### Looking among point defects in crystals that contain rhenium for one with the wanted change in volume per atom

The task is to pick out, from 10 point defects in crystals that contain rhenium, a crystal whose change in volume per atom is -1.56 % within 0.20 %. Each candidate is calculated in turn with PBE+D3(BJ), using GPAW.

We already have the distance to the site's neighbours of each candidate from earlier calculations. I have listed them here:

| candidate | crystal structure | defect | mean distance to neighbours (Å) |
|---|---|---|---|
| ReMo2S6 | Cm | 16.7% P | 2.430 |
| ReMoSeS3 | Pm | 16.7% Cl | 2.725 |
| VReS4 | P-6m2 | 25% Sb | 2.784 |
| ReMoTeS3 | P3m1 | 16.7% Cl | 2.575 |
| ReMoSn2S8 | Pmm2 | Bi-doped, cell of 24 atoms | 2.734 |
| ReSeS | P-1 | 25% Cl | 2.604 |
| ReWMo2S8 | Pmm2 | 6.25% P | 2.437 |
| ReMo3S8 | Pmm2 | 12.5% Cl | 2.534 |
| ReWSeS3 | P3m1 | 16.7% P | 2.434 |
| ReMo3Se4S4 | Pm | 25% Br | 2.855 |

Earlier results for point defects in crystals that contain rhenium show that those with a larger distance to the site's neighbours mostly have a larger change in volume per atom, so I used that to guide the choice.

The first candidate was ReMoSeS3 with 16.7% Cl, with a change in volume per atom of 2.46 %. Since the result is above the target, I moved to a smaller distance to the site's neighbours and took ReMoTeS3 with 16.7% Cl (2.575 Å), which gave 1.12 %. Too high, so the search moved to a smaller distance to the site's neighbours. The next candidate, ReWMo2S8 with 6.25% P with 2.437 Å, gave -1.58 %. With -1.58 %, ReWMo2S8 with 6.25% P meets the target of -1.56 %. In all, this took three runs.